For Sr2HfTiO6 (P4/mmm), the question is which pressure gives a mean nearest-neighbour distance of 2.0983 Å within 0.0020 Å. Each run is a PBEsol calculation in GPAW 26.7.0. Calculations are available only at 0, 4, 8 and 12 GPa.

At 8 GPa, the starting point, the result is 2.1113 Å.

The value so far is too high. Since pressure usually brings the atoms closer together, the next run uses 12 GPa, which gives 2.0984 Å. The run at 12 GPa gives 2.0984 Å, which meets the target of 2.0983 Å.